### Screening crystals that contain hafnium by formation energy

This search goes through 13 crystals that contain hafnium to find one whose formation energy is -2.2691 eV/atom, within 0.1000 eV/atom. Candidates are run one at a time with PBEsol in SIESTA.

Each candidate's mean atomic mass is known in advance. The values are:

| candidate | structure | mean atomic mass (u) |
|---|---|---|
| Hf3WO8 | Pmmm | 70.61 |
| Hf2Zn | I4/mmm | 140.79 |
| HfTiGe2 | Amm2 | 92.90 |
| ZrHfS4 | P-4m2 | 66.33 |
| HfNi2PtSi4 | Pm | 75.41 |
| Hf3SiO8 | R-3 | 57.63 |
| HfTi2WO8 | Cm | 48.84 |
| Hf3WO8 | C2/m | 70.61 |
| HfSe | NiAs type | 128.73 |
| HfNbW2Si4 | Pmm2 | 93.93 |
| Zr3Hf2C5 | R-3m | 69.07 |
| HfNb2CN2 | P-3m1 | 67.39 |
| Ba2Hf2S5O | I4/mmm | 80.79 |

The search is guided by a trend seen in earlier results for crystals that contain hafnium. Those with a higher mean atomic mass mostly also have a higher formation energy.

Our first calculation, for HfTiGe2, gives a formation energy of -0.5311 eV/atom. The target lies below this result, so the search continues with HfTi2WO8, which has a lower mean atomic mass of 48.84 u. It yields -2.9466 eV/atom. A straight line through the last two results puts the target at a mean atomic mass of about 61.20 u. Of the candidates left, Hf3SiO8 comes nearest (57.63 u), and it gives -3.3014 eV/atom. With Hf3SiO8, the value moved away from the target instead of toward it. The mean atomic mass alone does not decide the outcome, and we continue. Since the value is too low, we pick Ba2Hf2S5O, whose mean atomic mass is higher at 80.79 u. The calculation gives -2.2636 eV/atom. This crystal therefore meets the target of -2.2691 eV/atom, and the search is complete after four runs.